We look for the biaxial strain in the (11-20) plane that brings the volume per atom of MoSe2 (P6_3/mmc) to 20.8 Å³, allowing a tolerance of 0.1 Å³. The calculations use rev-vdW-DF2 in VASP. Since calculations could be done at 0, +0.8, +1.6 and +2.4 % only, the question must be answered among these values.

Starting at +2.4 %, we find 21.4 Å³. Because stretching a crystal usually gives it more volume and the current value is too high, the search moves to +1.6 %. The result there is 21.1 Å³. From a straight line through the two latest points, the target should lie at roughly +0.80 %. A run at +0.8 %, the nearest setting to this, yields 20.8 Å³. We have thus reached 20.8 Å³ within the tolerance, and the search finishes here.